For NbNi3 (Pmmn), the biaxial strain in the (010) plane is varied until the volume per atom is 11.726 Å³ within 0.030 Å³. All runs use PBEsol in Quantum ESPRESSO. The settings open to calculation are -1.2, 0, +1.2 and +2.4 %, and no others.

Starting at 0 % gives 11.875 Å³. The current value is too high. It is known that stretching a crystal usually gives it more volume. The next setting is therefore −1.2 %, giving 11.711 Å³. That is close enough to the target, so the search stops here. Between the runs, 11.726 Å³ is reached at about −1.09 % by interpolation.